## Finding the biaxial strain in the (100) plane that gives SnO2 (rutile) the wanted mean nearest-neighbour distance

To find the biaxial strain in the (100) plane that brings the mean nearest-neighbour distance of SnO2 (rutile) to 2.0824 Å, within a tolerance of 0.0006 Å, a sequence of SevenNet-l3i5 calculations was run with SevenNet. In practice this question can only be addressed at -1, 0, +1 and +2 %, since these are the only settings at which runs are possible.

The search begins at +2 %, where the result is 2.0940 Å. The result so far was too high, and since stretching a crystal usually moves its atoms apart, the next run used 0 %, which gave 2.0920 Å. Since the change so far is in the right sense but too small, the calculation is repeated further along at −1 % and yields 2.0825 Å. Since this meets the target of 2.0824 Å within the tolerance, the search ended here, having required three runs in all.